# Finding the biaxial strain in the (0001) plane that gives Si3Ge7 (R3m) a chosen density

We want to find the biaxial strain in the (0001) plane at which Si3Ge7 (R3m) has a density of 4.410 g/cm³, within 0.020 g/cm³. To find it, we use calculations with Tersoff, carried out in LAMMPS. Calculations are available only at the following settings: -3, -1.5, 0, +1.5 and +3 %.

Our starting point is 0 %, which gives 4.515 g/cm³.

The value so far is too high. Since stretching a crystal usually lowers its density, the next setting should lie on the side this indicates, so we try +3 %. It gives 4.305 g/cm³.

If we draw a straight line through the last two results, it meets the target near +1.5 %. We run at +1.5 %, the closest setting available, and obtain 4.408 g/cm³.

That is close enough to 4.410 g/cm³, and the search stops after three runs.

All the runs discussed so far appear in the table below, listed in the order they were done.

| strain (%) | density (g/cm³) |
|---|---|
| 0 | 4.515 |
| 3 | 4.305 |
| 1.5 | 4.408 |